# The thickness of a film with (001) faces at which CaSO4 (Cmcm) reaches a target minimum direct gap

The question here is which thickness of a film with (001) faces sets the minimum direct gap of CaSO4 (Cmcm) to 6.101 eV, within 0.020 eV, and we answer it with LDA calculations in Quantum ESPRESSO 7.5. The calculations start from crystal structures relaxed with r2SCAN. Only the settings 3.5, 7, 10.5 and 14 Å are open to calculation.

At 14 Å, the first run yields 6.148 eV. A first result above the target at the outermost setting leaves only one direction open. The search therefore turns to 10.5 Å and finds 6.104 eV. The value falls within the tolerance, and the search concludes here.